Candidates: 10 crystals of space group C2/m that contain oxygen. Wanted: a minimum direct gap of 4.12 eV, tolerance 0.20 eV. The minimum direct gap is computed candidate by candidate with r2SCAN in VASP 6.6.1. Geometry relaxation was done separately, using PBE.

Already available for all candidates: the mean atomic mass.

| candidate | mean atomic mass (u) |
|---|---|
| Pb6Te5O | 158.10 |
| Pb6Se5O | 137.84 |
| Ga2O3 | 37.49 |
| ZrHfO4 | 55.62 |
| Si3GeO8 | 23.74 |
| Ta2Zn2O7 | 54.97 |
| LaScO3 | 46.37 |
| Sb4TeSeO4 | 75.76 |
| Ba2SnPbO6 | 69.66 |
| Pb6S5O | 118.29 |

Known trend for crystals of space group C2/m that contain oxygen: as mean atomic mass rises, minimum direct gap mostly falls. The choice of candidates follows this. The first candidate is LaScO3. Its minimum direct gap comes out as 4.33 eV. That is too high. Next comes a crystal with a higher mean atomic mass: Ta2Zn2O7, at 54.97 u. It gives 4.02 eV. This is the crystal the search was for. The search ends.